The pressure at which the volume per atom of Ga2TeS (Fmmm) comes to 24.07 Å³, within 0.10 Å³, is sought. Calculations were performed with r2SCAN in GPAW. No settings other than 0, 1.5, 3 and 4.5 GPa were considered in the calculations.

The search is started at 0 GPa, where 25.31 Å³ is obtained.

The next run used 3 GPa, which gave 23.15 Å³. This setting was chosen on the side indicated by physics, since pressure lowers the volume per atom and the preceding value was too high.

By a linear estimate from the last two runs, the target lies at about 1.7 GPa. The run is made at the nearest available setting, 1.5 GPa, and gives 24.14 Å³.

The deviation from the target is within the tolerance. The search was therefore closed.